We look for a Debye temperature of 412.7 K, to within 10.0 K, among 15 crystals of two elements, calculating the candidates one by one with SevenNet-l3i5 in SevenNet 0.13.0.

From earlier calculations, the mean nearest-neighbour distance of each candidate is already known, and the table below lists these values.

\begin{tabular}{lrr}
\hline
candidate & structure & mean nearest-neighbour distance (Å) \\
\hline
Zr3C2 & R-3c & 2.329 \\
Sr2Si & antifluorite & 3.330 \\
Ru2Re & Cmcm & 2.682 \\
Al5Ni2 & P6\_3/mmc & 2.413 \\
ZnF2 & rutile & 2.065 \\
Co2Cu3 & R-3m & 2.488 \\
ZnO & rock salt & 2.169 \\
TaIr3 & Cu3Au type & 2.777 \\
Fe7Cu & Fm-3m & 2.565 \\
Ni4Ir5 & I4/mmm & 2.615 \\
FePd3 & Cu3Au type & 2.756 \\
SrTl & CsCl type & 3.563 \\
Co5Ir & C2/m & 2.488 \\
ScN & zinc blende & 2.120 \\
Si11Ge & P3m1 & 2.372 \\
\hline
\end{tabular}

For crystals of two elements, earlier results suggest that the Debye temperature is mostly lower where the mean nearest-neighbour distance is larger. We let this guide the search.

1. Starting with ScN, we get 508.2 K.
2. The result is above the target, so we pick a crystal with a larger mean nearest-neighbour distance. Co5Ir, at 2.488 Å, gives 417.1 K.

This is the crystal we were looking for, and the search ends here.